Among 13 crystals of space group Immm, a crystal is sought whose volume per atom is 8.835 Å³ ± 0.200 Å³. Candidates are calculated one by one with SevenNet-0 in SevenNet. The mean atomic mass of each candidate is already known and is listed below.

```
candidate  mean atomic mass (u)
Hf3SnO8                      65
MoB4                         28
Cr2MoB12                     22
ZnNi4O5                      38
Al3In2N5                     38
HfTi4N5                      44
Sc2TaNbO8                    41
Hf2GeO6                      58
Sc3NiC4                      30
TaNbAl2O8                    38
TiTa2C3                      74
Ba2SrCaO8                    44
Hf3SiO8                      58
```

In earlier results for crystals of space group Immm, the volume per atom mostly rises with the mean atomic mass: a higher mean atomic mass goes with a larger volume per atom. The candidates are chosen accordingly.

1. The first candidate is Cr2MoB12, with a volume per atom of 7.837 Å³.
2. The value is below the target, which calls for a higher mean atomic mass. Sc3NiC4, at 30 u, gives 11.198 Å³.
3. A linear estimate gives about 24 u for the mean atomic mass required. Among the candidates not yet calculated, MoB4 is closest at 28 u. Its result is 8.727 Å³.

This is the crystal sought. The search is complete after three runs.